We want to find the pressure at which AlP (zinc blende) has a band gap of 1.56 eV, give or take 0.01 eV. To get there, we run PBE+D3 in PySCF. For the structures, we started from ones relaxed with PBEsol. Keep in mind that the choices are 0, 1.5, 3 and 6 GPa. We can't do a run at any other setting.

First try: 0 GPa, which gives 1.63 eV. Here the first run already used the outermost setting and landed too high. With only one side left to try, we take 3 GPa, and the result is 1.56 eV. This result meets the target within the tolerance, and with two runs made, we're finished.